## Finding the biaxial strain in the (010) plane that gives Zn3HgS4 (Pm) a set mean nearest-neighbour distance

Unnamed-code calculations with PBEsol guide the search. The target is a mean nearest-neighbour distance of 2.369 Å for Zn3HgS4 (Pm), within 0.001 Å. We vary the biaxial strain in the (010) plane. Our data set gives results at 0, +1, +2 and +3 % only.

At 0 % the calculation gives 2.341 Å. Physics points the way here: stretching a crystal usually moves its atoms apart. With the value too low, we pick +1 %. The result is 2.351 Å. The last two runs give a linear estimate of about +2.8 %. We choose +3 %, the closest setting, and find 2.369 Å. This meets the target of 2.369 Å. The search ends.